Selecting among crystals that contain lead by band gap

Here the aim is to find, among 9 crystals that contain lead, one with a band gap of 1.63 eV, within 0.10 eV. The calculations use LDA in GPAW and cover one candidate at a time. The geometry of each crystal was relaxed beforehand, using PBEsol.

The candidates and their known values of mean atomic mass are shown below.

```
candidate,mean atomic mass (u)
SrPb2P2O8 (R-3m),53
ScNbPb2O6 (Pmm2),65
Hg5PbSe4S2 (Cm),133
Pb4TeSe2S (Cm),143
Sn2Pb4P2O13 (Imm2),64
BeSnPbSe3 (P3m1),95
Cd2Pb4TeSe4S (Amm2),127
BaPbC2S2N2Cl2 (Pm),53
ZrTi2Pb3O9 (Pm),64
```

Among crystals that contain lead, the mean atomic mass and the band gap mostly move in opposite directions. So a higher mean atomic mass points to a smaller band gap. This guides the next choice. The first calculation is for BaPbC2S2N2Cl2. Its band gap is 2.66 eV. The value is too high. So the search moves to a higher mean atomic mass. The next candidate is ScNbPb2O6 (65 u), which gives 2.28 eV. A linear estimate from the last two results places the target near a mean atomic mass of 86 u. The closest remaining candidate is BeSnPbSe3 (95 u). It gives 0.00 eV. The search ended without a match. From the results so far and the search rule, the wanted crystal should have a mean atomic mass between 65 u and 95 u. None of the untried candidates lies in that range. The closest result was that of ScNbPb2O6, with 2.28 eV.